The aim is to find the pressure at which Ga3AlN4 (P3m1) has a lattice parameter c of 10.1262 Å, to within 0.0100 Å. The runs use PET-MAD-S 1.6 in UPET. The settings available for the runs are 0, 5, 10 and 20 GPa, and no others.

The first run, at 0 GPa, gives 10.2851 Å.

Our value is too high, and pressure usually shortens the lattice parameters. The search therefore moves to 10 GPa, where we get 10.1215 Å.

The result matches the target within the tolerance, so we stop here.

Interpolation between the runs puts the exact value of 10.1262 Å at roughly 9.71 GPa.